GeS2 (single layer): finding the strain along the line at right angles to a shortest lattice vector under uniaxial stress that gives the wanted mean nearest-neighbour distance

The task: find the strain along the line at right angles to a shortest lattice vector under uniaxial stress at which GeS2 (single layer) has a mean nearest-neighbour distance of 2.244 Å, within 0.001 Å. We use PBEsol in VASP 6.6.1 for each run. Pick from -1.5, 0, +1.5 and +3 %. Those are the only settings we can run.

At +1.5 %, the first run gives 2.240 Å.

With the value too low, we look to what we know: stretching a crystal usually moves its atoms apart. This points to +3 %, which gives 2.244 Å.

This is close enough to the target of 2.244 Å, and we stop after two runs.